At which biaxial strain in the (001) plane does the strain normal to the plane of AlCuTe2 (I-42d) reach 2.63 %, within 0.30 %? Calculations with PBEsol in VASP are used to answer this question. Calculations are available only at the following settings: -3, -1.5, +1.5 and +3 %.

At -3 %, the starting point, the calculation returns 3.50 %. It is well established that a crystal that is stretched in a plane usually gets thinner across it. As the current result was too high, the setting +1.5 % was the sensible next choice, and it returned -1.79 %.

Since the target falls between the values found at -3 % and +1.5 %, a setting in between, -1.5 %, is tried next. The result is 1.77 %. Between the neighbouring settings -3 % and -1.5 %, the results straddle 2.63 %, and neither is close enough to count as a success. Of the two, -1.5 % comes nearer, giving 1.77 %. A linear estimate places the target at roughly -2.2 %.